At what strain along [1-100] under uniaxial stress does the minimum direct gap of Al2GaIn2P5 (R3m) come to 1.46 eV, within 0.02 eV? Calculations with r2SCAN in the unnamed code answer this. Results are available solely for 0, +1.2, +2.4 and +3.6 %.

A first calculation at +3.6 % yields 1.25 eV. A value below the target at the outermost setting leaves settings on one side only. The next, +2.4 %, yields 1.36 eV. By a straight line through the two latest runs, the target lies at about +1.3 %, so +1.2 % is next, giving 1.46 eV. This meets the target within the tolerance and concludes the search.